Finding a crystal with a wanted work function among films that contain germanium

We want to find, among 11 films that contain germanium, one with a work function of 4.1 eV give or take 0.1 eV. Each candidate is calculated in turn using GPAW with PBEsol.

Each candidate's mean nearest-neighbour distance is known from previous calculations and is listed below.

| candidate | crystal structure | film | mean nearest-neighbour distance (Å) |
|---|---|---|---|
| BaGe3(10-11) | P6_3/mmc | 11.5 Å | 2.80 |
| Si2GeC(11-20) | R3m | 6.7 Å | 2.01 |
| MnAlGe(001) | P4/nmm | 11.7 Å | 2.56 |
| TaWSi3Ge(010) | Amm2 | 9.2 Å | 2.58 |
| MgScGe2(010) | Amm2 | 8.1 Å | 2.65 |
| NiGe(001) | Pnma | 11.5 Å | 2.33 |
| Sr2Ca2SiGe(100) | Pmn2_1 | 4.9 Å | 2.93 |
| Pt2W5Si5Ge3(001) | – | 12 Å, Pt at the surface | 2.60 |
| ZrTiSi3Ge(100) | C2 | 8.7 Å | 2.53 |
| Ba5Mg3In2Ge5(100) | – | 12 Å, In at the surface | 3.00 |
| Co2Ge(010) | Pnma | 5.7 Å | 2.38 |

Earlier results for films that contain germanium show that those with a larger mean nearest-neighbour distance mostly have a smaller work function. This guides which candidate to try next.

Our first calculation is for TaWSi3Ge(010), with a result of 4.3 eV.

The result is above the target. Next is MgScGe2(010), whose mean nearest-neighbour distance is larger at 2.65 Å, and it comes out at 4.1 eV.

The result lies within the tolerance, which makes this crystal the answer.